For Na2O (antifluorite), the pressure is sought that brings the band gap to 5.808 eV, within 0.050 eV, using mBJ calculations in VASP. Structures come from a prior relaxation with PBEsol. Only the settings 0, 5, 10 and 15 GPa can be computed.

The first run, at 0 GPa, gives 5.118 eV. An extreme setting was tried first and returned a value below the target. The search continues on the one side left, with 5 GPa, which gives 5.561 eV. By a linear estimate the target lies at about 7.8 GPa. The run at 10 GPa, the nearest setting, gives 5.823 eV. This matches the target within the tolerance. The search ends here, after three runs.